A target shear modulus and where to find it among crystals of space group Pm

Which of these 13 crystals of space group Pm has a shear modulus of 101.5 GPa, within 3.0 GPa? The shear modulus is calculated for one candidate at a time with PET-MAD-S 1.6 in UPET.

For reference, the table below gives the volume per atom of the candidates, taken from earlier calculations.

| candidate | volume per atom (Å³) |
|---|---|
| GaIn5Sb3P3 | 29.09 |
| ZrHf3SiCN2 | 13.78 |
| Si11Sn5 | 24.30 |
| Lu4AlGaIn4N10 | 12.02 |
| Zn3Be2Te3SeS | 23.21 |
| Y2ScAl2In3N8 | 11.81 |
| Mg4Te2SeS | 28.75 |
| GaAuAsP | 21.85 |
| Ti3NbSi2Ge2 | 15.72 |
| Mg2Cd2TeS3 | 26.34 |
| Ga2In2SbAs2P | 26.24 |
| Ga2Au2SeS3 | 19.19 |
| Ga2In2As3N | 21.98 |

Among crystals of space group Pm, a larger volume per atom has mostly gone with a lower shear modulus in earlier results. That guides the choice here. We start with Zn3Be2Te3SeS and get 29.2 GPa. The last result sits below the target. Next comes Y2ScAl2In3N8, with its smaller volume per atom of 11.81 Å³, and it gives 99.7 GPa. That fits the target of 101.5 GPa. The crystal is found after two runs.